### Setting the electron affinity of AlN (wurtzite) by thickness of a film with (10-10) faces

Target: an electron affinity of 3.24 eV for AlN (wurtzite), within 0.01 eV. Setting: thickness of a film with (10-10) faces. Method: optB86b-vdW in VASP. Before these calculations, the crystal structures were relaxed with r2SCAN. Runs can be done only at 8.1, 10.8, 13.6 and 16.3 Å, and at no other settings.

The search opens with a run at 16.3 Å. The result is 3.07 eV. Run one used an extreme setting, and its value was too low. That leaves settings on one side only, and 10.8 Å comes next, giving 3.16 eV.

The last step went the right way but not far enough, so the next run goes further, to 8.1 Å. It gives 3.25 eV. This result is within tolerance, and the search is done.